Identification of a crystal with a target formation energy among crystals that contain mercury

The aim was to find which of 12 crystals that contain mercury has a formation energy of -0.1633 eV/atom to within 0.0300 eV/atom. Candidates were calculated one after another with GPAW 26.7.0 at the PBE level. The following table gives the known mean atomic mass for each candidate.

| candidate | structure | mean atomic mass (u) |
|---|---|---|
| ZnBe5Cd3Hg3S12 | P31m | 59.8 |
| Cu2Hg | CdI2 type | 109.2 |
| Ag3Hg3Sn2 | Pmm2 | 145.3 |
| Hg4TeSeS2 | P3m1 | 134.1 |
| Hg2BiBr | R3m | 172.5 |
| ZnHgPbTe3 | P3m1 | 142.7 |
| LiHgP | half-Heusler | 79.5 |
| Cu5Hg | P3m1 | 86.4 |
| Hg3Bi2 | P-3m1 | 203.9 |
| Hg2B | rutile | 137.3 |
| Zn2HgSeS2 | P3m1 | 79.1 |
| Zn5HgTe6 | P3m1 | 107.8 |

For crystals that contain mercury, earlier results indicate that the formation energy is mostly higher when the mean atomic mass is higher. This relation was applied in selecting the candidates.

Initially, ZnBe5Cd3Hg3S12 was calculated, and its formation energy was found to be -0.5887 eV/atom. The value being below the target, the next candidate was Zn5HgTe6, which has a higher mean atomic mass (107.8 u). It gave -0.4033 eV/atom. According to a linear estimate, the target corresponded to a mean atomic mass of about 169.9 u. The next candidate was Hg2BiBr (172.5 u), which gave -0.1614 eV/atom. This crystal is therefore the one that was sought, and the search was ended.